To find which of 14 crystals that contain barium came to a formation energy of -0.720 eV/atom, within 0.100 eV/atom, candidates were calculated singly in SIESTA 5.4.2 with PBE.

Values of volume per atom from earlier calculations were available for all candidates and are given below.

```
candidate,structure,volume per atom (Å³)
BaCd3S4,Pm-3m,24.62
BaSrTi2O6,Pm,12.78
BaHf2SnO6,P4/mmm,14.58
Ba2FeSnO6,Fm-3m,13.79
BaSrZrPbO6,F-43m,15.53
Ba2ScNbS6,Fm-3m,24.46
Ba2Ge,Pnma,39.71
BaNaLi4Si2,P2_1/m,23.24
BaGaNi2Si,I4mm,19.83
Ba4I3ClF4,I4mm,28.29
Ba2FeNiF8,Cm,15.42
BaLaCd10,Pmmm,25.27
Ba2ScTaO6,Fm-3m,14.31
BaPtSn,P-6m2,30.37
```

In earlier results for crystals that contain barium, those with a larger volume per atom tended to have a higher formation energy. Candidates were chosen with this in mind. The calculation for Ba4I3ClF4, the starting candidate, gave -3.342 eV/atom. The result was too low, so a crystal with a larger volume per atom was taken next: Ba2Ge, whose volume per atom is 39.71 Å³. It gave -0.641 eV/atom. The search ended here, since this was the crystal that had been sought.